Aim of this series: the share of Ge replaced by Si giving Ge4Sn (C2/m) a mean nearest-neighbour distance of 2.420 Å within 0.002 Å, found from runs with MACE-MPA-0 in MACE. We could run the calculations at 0, 12.5, 50, 87.5 and 100 %, and at no other settings.

The first run, at 12.5 %, gave 2.485 Å.

Since the value was too high and one run gave no direction, the next run was placed at 87.5 %. Result: 2.420 Å. The result lay within the tolerance, so the search stopped there.